Finding the shear strain between [100] and [001] that gives NbAs (I4_1md) the wanted mean nearest-neighbour distance

The aim of this search is the shear strain between [100] and [001] that brings the mean nearest-neighbour distance of NbAs (I4_1md) to 2.601 Å within 0.001 Å. All runs use HSE06 in the unnamed plane-wave code. Runs are possible only at 0, +0.75, +1.5 and +2.25 %, so the answer has to come from these settings.

At 0 % I get 2.607 Å. Since the first value, taken at one end of the available settings, was too high, the remaining candidates all lie on a single side. Next comes +0.75 %, and it gives 2.603 Å.

The result is still short of the target, so I went further, to +2.25 %. The result there is 2.598 Å. The linear estimate from the last two runs is about +1.35 %. At +1.5 %, the nearest setting I can use, the result is 2.601 Å. This meets the target within the tolerance, so I concluded the search after four runs.